Calculations at the PBE+D3(BJ) level in CP2K are used here to find, one by one, which of 15 films that contain zinc has an electron affinity of 4.2 eV, within 0.1 eV. These results rest on structures relaxed earlier with PBEsol.

Each candidate's band gap, taken from earlier calculations, appears in the following table.

| candidate | crystal structure | film | band gap (eV) |
|---|---|---|---|
| Zn3HgS4(11-20) | P3m1 | 3.9 Å | 2.6 |
| ZnGaTlO4(11-20) | R3m | 8.5 Å | 0.5 |
| Zn2SeS(11-20) | R3m | 7.8 Å | 2.2 |
| Mg2ZnCdO4(11-20) | R-3m | 6.1 Å | 0.6 |
| MgZn2O3(11-20) | P3m1 | 4.8 Å | 2.0 |
| LiZnN(110) | half-Heusler | 5.2 Å | 0.7 |
| MgZnO2(11-20) | P3m1 | 4.9 Å | 2.2 |
| InGaZnO4(11-20) | R3m | 8.3 Å | 1.4 |
| MgZn3O4(010) | Cm | 6.5 Å | 1.8 |
| Zn3CdO4(11-20) | P3m1 | 6.6 Å | 1.2 |
| Mg5Zn3Hg2O10(11-20) | – | 8 Å, Hg at the surface | 1.7 |
| Mg5Zn3Sn2O10(11-20) | – | 8 Å, Sn at the surface | 2.5 |
| ZnSiCS(11-20) | R3m | 8.2 Å | 0.8 |
| HgZnTe2(11-20) | R3m | 4.4 Å | 1.7 |
| MgZn5O6(100) | C2 | 9.7 Å | 1.5 |

For films that contain zinc, earlier results indicate that electron affinity mostly falls where band gap is larger. The search uses this to pick candidates. Starting with MgZnO2(11-20), the calculation gives 3.4 eV. The value lies below the target. A candidate with a smaller band gap is needed. MgZn5O6(100), at 1.5 eV, gives 4.6 eV. Since the result is too high, MgZn3O4(010) is chosen next for its larger band gap of 1.8 eV, and it gives 4.1 eV. That matches 4.2 eV closely enough, so the search stops after three runs.